Using the unnamed code with PBEsol, a series of runs is made to locate the share of Ag replaced by Cu at which the mean nearest-neighbour distance of Ag (fcc) matches 2.5120 Å to within 0.0200 Å. The available runs are restricted to 0, 25, 62.5, 75 and 100 %.

The search begins at 0 %, where the value is 2.8660 Å. Next is 62.5 %, which gives 2.6557 Å. It was chosen because the first run, at an extreme of the range, gave a value above the target, so only one side of the range was left to search.

The change was in the right direction but too small. A run further along, at 100 %, gives 2.5206 Å. This is within tolerance of the target, so the search ends here.